# Tuning Al6Sb2As3P (P3m1) to a set lattice parameter a through the pressure

For Al6Sb2As3P (P3m1), the pressure is changed until the lattice parameter a comes to 4.0152 Å, within 0.0060 Å. Method: PBE. Program: VASP 6.6.1. Runs are available only at 0, 2, 4 and 6 GPa.

At 0 GPa, the first run gives 4.1306 Å. The value so far is too high. Since pressure usually shortens the lattice parameters, the next setting is 4 GPa. It gives 4.0492 Å.

By a straight line through the last two results, the target lies near 5.7 GPa. So the next run is at 6 GPa. It gives 4.0151 Å. This is within the tolerance. The search ends.